Selecting from crystals of four elements by maximum zone-centre phonon frequency without LO shift

Target: a maximum zone-centre phonon frequency without LO shift of 866.8 cm⁻¹, tolerance 20.0 cm⁻¹, among 12 crystals of four elements. The calculations use PET-OMat-S in UPET 0.3.1 and treat one candidate at a time. The table gives the known mean atomic mass of each candidate.

| candidate | structure | mean atomic mass (u) |
|---|---|---|
| HfVW2Si4 | Pmm2 | 89 |
| Mn2CoAuP2 | Pmn2_1 | 71 |
| Cd2SnTeSe2 | P3m1 | 105 |
| CsSnI2Cl | Pmmm | 108 |
| TiCo6Si2Ge4 | P-6m2 | 58 |
| SrVZnO4 | I4mm | 38 |
| Ni2Cu3AgSn2 | R3m | 82 |
| SrRu2SnO6 | Fm-3m | 50 |
| Ba3Sr3Zn2N6 | P-6 | 64 |
| TiNiIr2Si4 | Pm | 75 |
| Mg2Co3Ni3C2 | P4mm | 43 |
| Cr2InBiO6 | R3 | 52 |

The choice follows a trend seen in earlier results for crystals of four elements. Those with a higher mean atomic mass mostly have a lower maximum zone-centre phonon frequency without LO shift.

The candidate Mn2CoAuP2 goes first and gives 414.0 cm⁻¹.

Since the value is too low, we choose SrVZnO4, whose mean atomic mass is lower at 38 u. Its result is 870.7 cm⁻¹.

This crystal meets the target of 866.8 cm⁻¹. The search ends after two runs.